Band gap as a selection criterion for crystals of space group C2

A crystal is sought among 16 crystals of space group C2 whose band gap lies within 0.200 eV of 0.910 eV. The candidates are calculated in turn with HSE06@PBE, run in GPAW. Before these calculations, the structures had been relaxed with a different method, PBE.

The search is guided by the mean atomic mass, which is known for all candidates:

| candidate | mean atomic mass (u) |
|---|---|
| CsRbGa2S4 | 60.76 |
| GaTlTeSe | 120.17 |
| Ge3Pb2C5 | 69.23 |
| HfSiGe2O8 | 39.99 |
| AlInHgSe2O2 | 76.05 |
| SiGe2SnS8 | 45.71 |
| K4Na4Si3GeAs8 | 50.23 |
| LiAlSiGeO6 | 23.06 |
| Si2SnCO8 | 26.24 |
| Au2SbAsO8 | 59.88 |
| ZnGa4HgS8 | 57.24 |
| Al5Sb2P3 | 47.14 |
| RbAgBi2O4 | 84.41 |
| Rb3KPd6Te8 | 108.60 |
| Hg4GeSnSe8 | 116.10 |
| Li2HfMoO6 | 38.43 |

For crystals of space group C2, earlier results suggest that a higher mean atomic mass usually comes with a smaller band gap, so the choice follows that trend. First, GaTlTeSe is calculated, with a band gap of 0.608 eV. The result is below the target. The next candidate should have a lower mean atomic mass, and Hg4GeSnSe8 (mean atomic mass 116.10 u) gives 0.983 eV. This crystal is the one sought, and the search ends.